The runs below seek the biaxial strain in the (11-20) plane at which Al2O3 (R-3c) has a minimum optical phonon frequency of 288.4 cm⁻¹, within 1.0 cm⁻¹. All of them were carried out with r2SCAN in the unnamed code. Because runs are possible only at -0.75, 0, +0.75 and +1.5 %, any setting outside this list lies beyond what the data set can address.

The first run, at 0 %, gives 306.4 cm⁻¹. The result is too high, but one run cannot show which way the setting should change, so the next calculation is done at +0.75 %. It gives 298.1 cm⁻¹.

From a straight line through the previous two points, the target should lie at about +1.63 %. The run at +1.5 %, the closest setting available, returns 288.7 cm⁻¹. With this the search was complete, since the result is within the tolerance.